The task is to find the strain along [0001] under uniaxial stress at which Al3GaIn2N6 (P31m) has a transverse strain of 0.31 %. A result within 0.05 % counts. We use PBE in VASP 6.6.1. Our choice is limited to -2.4, -1.2, +1.2 and +2.4 %. Any other setting is outside what we can compute.

First try: +2.4 %. This gives -0.49 %.

So far the value is too low. Since a crystal that is stretched in one direction usually shrinks across it, the search moves to -1.2 %. That run gives 0.28 %.

The result lies within the tolerance. The search is over after two runs.